The aim here is to find the pressure that gives Al3GaSb4 (P-43m) a band gap of 0.253 eV, within 0.010 eV. All runs use PBE+SOC, in GPAW. All structures had first been relaxed with PBE. Values can be obtained at 0, 1.5, 3 and 6 GPa, but not in between.

At 0 GPa, the first run gives 0.195 eV. Too low a result at the end of the range leaves only one direction open. The first run gave such a result. The next run therefore uses 3 GPa. It yields 0.308 eV. A linear estimate from the last two runs puts the target near 1.5 GPa. The closest available setting is 1.5 GPa, which gives 0.254 eV. This is within the tolerance. The search ends here.